We seek the strain along [110] under uniaxial stress for which the volume per atom of Ge (diamond) equals 24.14 Å³ within 0.02 Å³. The calculations are done with PBE using GPAW. Only the settings -1, 0, +1 and +2 % were available for the runs.

The starting point is 0 %. It gives 23.99 Å³.

The result so far is too low. It is known that stretching a crystal usually gives it more volume. The next run therefore uses +2 %. It gives 24.27 Å³.

A straight line through the last two runs reaches the target at about +1.1 %. The nearest available setting is +1 %. It gives 24.13 Å³.

This is close enough to the target value of 24.14 Å³. The search therefore ends.